### Search over biaxial strain in the (010) plane for the band gap of Ga5As2P3 (C2)

The aim was a band gap of 2.01 eV for Ga5As2P3 (C2), with a tolerance of 0.02 eV, reached by varying the biaxial strain in the (010) plane. All runs were done in GPAW at the HSE06@PBE level. The geometries used here came from an earlier relaxation with r2SCAN. Runs were available for -3, -2, -1 and 0 %, and only for these.

The run at 0 % came first and yielded 2.09 eV.

The first run used a setting at one end of the range and gave a value that was too high. The search therefore moved to the only side left and tried −1 %, which gave 2.00 eV. With this the target of 2.01 eV was met within the tolerance, and the search stopped.